We sought the shear strain between [110] and [001] at which the extinction coefficient at 193 nm of SiC (zinc blende) reaches 2.055, within 0.020, using PBEsol calculations in VASP. Runs are available at 0, +1.5, +3 and +4.5 % and at no other settings.

Starting at 0 %, we obtain 1.983. An undershoot at the very first run, which used the outermost setting, leaves a single direction open. Moving one step in that direction, to +3 %, gives 2.181.

The last two values, joined by a straight line, point to about +1.1 %. Since +1.5 % is the closest available setting, it was used next and gives 2.042. As this falls within the tolerance, the search stops, having taken three runs in total.

The runs discussed in this section are tabulated below in order of execution.

| strain (%) | extinction coefficient at 193 nm |
|---|---|
| 0 | 1.983 |
| 3 | 2.181 |
| 1.5 | 2.042 |